Calculations with PET-MAD-S 1.6 (UPET) are used to find the share of In replaced by Sc that brings the Poisson's ratio of InN (rock salt) to 0.2459, within 0.0040. Calculations are available only at the following settings: 0, 25, 50, 75 and 100 %.

Starting at 0 %, the calculation returns 0.2615. With the first result, obtained at the end of the range, exceeding the target, the remaining candidates all lie on one side. 50 % follows and yields 0.2359. Taking the last two results as linear gives about 30 % for the target. The nearest available setting is 25 %, with 0.2448. As this is within tolerance of the target value, no further runs are needed.